PbS (rock salt): setting the minimum direct gap by changing the biaxial strain in the (001) plane

At which biaxial strain in the (001) plane does the minimum direct gap of PbS (rock salt) reach 0.533 eV, within 0.005 eV? Calculations with PBE in GPAW 26.7.0 answer this. Only the values 0, +0.75, +1.5 and +2.25 % can be sampled in the calculations.

At 0 %, the first run gives 0.430 eV.
Run one used the outermost setting, and the value came out too low. The remaining settings are all on one side. The search moved to +1.5 %. This run gave 0.506 eV.
A linear estimate from the last two runs puts the target near +2.03 %. The closest setting is +2.25 %. It gives 0.535 eV.
This is within the tolerance of the target. The search ends here.

For reference, every run is listed below in the order it was made.

```
strain (%)  minimum direct gap (eV)
0                             0.430
1.5                           0.506
2.25                          0.535
```